This search determines which of 11 crystals that contain tin reaches a volume per atom of 22.9 Å³ within 0.5 Å³. The volume per atom is obtained with r2SCAN in GPAW 26.7.0, for one candidate per run. Candidates and their known mean atomic mass:

```
candidate           structure  mean atomic mass (u)
Si3Ge3Sn2                  Cm                  67.4
Hf2TiSnO8               I-42m                  54.3
CuAgHgSnTe4               I-4                 125.1
HgSnTeSe                 Pmm2                 131.5
Ge9Sn                    Imm2                  77.2
GeSn4C                   P3m1                  93.2
Na2HgSn                 F-43m                  91.3
ZnSnTeSe                   Pm                  97.7
SrSnSe3      cubic perovskite                  88.6
YV6Sn6                 P6/mmm                  85.1
Si2Ge5Sn                P-42m                  67.3
```

Earlier results for crystals that contain tin show that those with a higher mean atomic mass mostly have a larger volume per atom. This guides the choice of candidates.

Starting with ZnSnTeSe, the calculation yields a volume per atom of 30.3 Å³. The value is too high. Si3Ge3Sn2, with its lower mean atomic mass of 67.4 u, is calculated next and yields 24.5 Å³. Linear estimate: target at mean atomic mass ≈ 59.0 u. Nearest remaining candidate: Hf2TiSnO8, mean atomic mass 54.3 u. Result: 10.9 Å³. A straight line through the last two results puts the target at a mean atomic mass of about 65.9 u. Of the remaining candidates, Si2Ge5Sn (67.3 u) comes nearest. It gives 23.5 Å³. Search terminated without result. From the results so far and the search rule, the sought crystal should have a mean atomic mass between 54.3 u and 67.3 u. None of the untried candidates falls in this interval. Closest value obtained: 23.5 Å³, for Si2Ge5Sn.